We want to find, among 11 crystals that contain sulfur, a crystal whose volume per atom is 27.6 Å³, allowing 0.3 Å³. The volume per atom is calculated for one candidate after another with rVV10 in VASP.

The mean atomic mass is already known for each candidate, as listed below.

| candidate | structure | mean atomic mass (u) |
|---|---|---|
| HgS | zinc blende | 116.3 |
| WMoTe2S2 | P3m1 | 99.9 |
| Re2TeSeS2 | P3m1 | 107.2 |
| PdS2 | Pbca | 56.8 |
| Si2SeS3 | P-3m1 | 38.6 |
| ZrPtS4 | C2/m | 69.1 |
| ReWTe2S2 | P3m1 | 114.9 |
| ZrPdS4 | P2/m | 54.3 |
| HfVS4 | P-3m1 | 59.6 |
| SnSO4 | Pnma | 35.8 |
| Pb2SeS | P4mm | 131.4 |

Among crystals that contain sulfur, a higher mean atomic mass has mostly gone with a larger volume per atom in earlier results. We use this to decide which candidate to try.

1. First we calculate Si2SeS3 and obtain 19.6 Å³.
2. The value falls short, so we go to Re2TeSeS2, whose mean atomic mass of 107.2 u is higher. We obtain 21.2 Å³.
3. Since the value is too low, we pick a candidate with a higher mean atomic mass. That is Pb2SeS, at 131.4 u, which yields 29.1 Å³.
4. A straight line through the last two results puts the target at a mean atomic mass of about 126.8 u. Of the remaining candidates, HgS comes nearest (116.3 u), and it gives 27.4 Å³.

That settles it: HgS, at 27.4 Å³, meets the target after four runs.